This section determines the biaxial strain in the (0001) plane at which In4CdP4S (R3m) attains a mean nearest-neighbour distance of 2.523 Å, with a tolerance of 0.002 Å. All runs use HSE06 in VASP 6.6.1. The settings open to calculation are -1, 0, +1 and +2 %.

A first calculation at 0 % gives 2.532 Å. At this stage the value is too high. Because stretching a crystal usually moves its atoms apart, the search moves to −1 %. The result is 2.522 Å. This lies within the tolerance. The search ends here. The exact target of 2.523 Å would lie at roughly −0.90 %, by interpolation between the runs.